For 11 sheets that contain hafnium, the question is which one reaches an ionisation energy of 6.32 eV within 0.06 eV. One candidate after another is calculated with r2SCAN+D3(BJ), using GPAW 26.7.0. Values of the mean nearest-neighbour distance, taken from earlier calculations, are shown for every candidate in the table.

| candidate | form | mean nearest-neighbour distance (Å) |
|---|---|---|
| Hf3TiS8 | 2 layers | 2.494 |
| Zr2Hf3S10 | single layer | 2.548 |
| HfSeS | turned 180°, Se over Hf | 2.585 |
| Hf2TeSeS2 | single layer | 2.618 |
| HfTeSe | 5 layers | 2.739 |
| Hf2Se3S | 2 layers | 2.604 |
| Hf2SeS3 | 2 layers | 2.560 |
| ZrHfS4 | single layer | 2.547 |
| HfSe2 | single layer | 2.670 |
| Hf3Se5S | 2 layers | 2.611 |
| HfSnS4 | 2 layers | 2.545 |

Previous results show a trend within sheets that contain hafnium: a larger mean nearest-neighbour distance mostly goes with a lower ionisation energy. The search uses this to choose.

As a starting point, HfSeS is calculated, giving an ionisation energy of 6.10 eV.

A smaller mean nearest-neighbour distance is needed after this low result, and Hf2SeS3, at 2.560 Å, is calculated next, giving 6.35 eV.

This crystal is therefore the one sought, and the search ends.